Among 13 crystals that contain titanium, the aim is to find one with a formation energy of -0.4886 eV/atom, within 0.1000 eV/atom. The formation energy is calculated with SevenNet-0 in SevenNet, one candidate at a time. The table below lists the mean nearest-neighbour distance for each candidate. These values come from earlier calculations.

| candidate | structure | mean nearest-neighbour distance (Å) |
|---|---|---|
| TiGeO4 | P2_1/c | 1.92 |
| Zr2TiSn3O9 | Amm2 | 2.02 |
| Hf2TiNbO8 | Pmmm | 2.05 |
| Ba2ZrTiO6 | Amm2 | 2.14 |
| Hf2Ti2NbC3N2 | Imm2 | 2.21 |
| ZrTi3O8 | Immm | 1.98 |
| TiTe | rock salt | 2.80 |
| TiCdSO2 | P4/mmm | 2.19 |
| Ti4TeSe3 | P-6m2 | 2.62 |
| TiSe | NiAs type | 2.61 |
| Ti3NbMn4 | Fmmm | 2.60 |
| Ba2NaLaTi4O12 | P4/mmm | 2.13 |
| CaTi2PbSO5 | Amm2 | 2.03 |

Among crystals that contain titanium, the mean nearest-neighbour distance and the formation energy mostly rise together, according to earlier results. The search uses this relation.

The first candidate is ZrTi3O8. Its formation energy comes out as -3.1064 eV/atom.

Too low a value calls for a larger mean nearest-neighbour distance. The candidate TiTe, with 2.80 Å, is calculated next and gives -0.5142 eV/atom.

This crystal is therefore the one sought, and the search ends.